# The minimum direct gap of MgWN2 (P6_3/mmc) as a function of biaxial strain in the (0001) plane

The question considered here is the biaxial strain in the (0001) plane at which MgWN2 (P6_3/mmc) attains a minimum direct gap of 2.53 eV, with a tolerance of 0.01 eV. Calculations with HSE06, carried out in VASP, are used to answer it. Calculations are available only at -1, 0, +1 and +2 %.

The first run, at 0 %, gives 2.46 eV. The value is lower than the target. To establish which way to proceed, a second calculation is performed at +2 %, which yields 2.35 eV. A straight line through the last two runs reaches the target at about -1.3 %. The nearest available setting lies at -1 %, where the result is 2.54 eV. With this result inside the tolerance, the search is complete after three runs.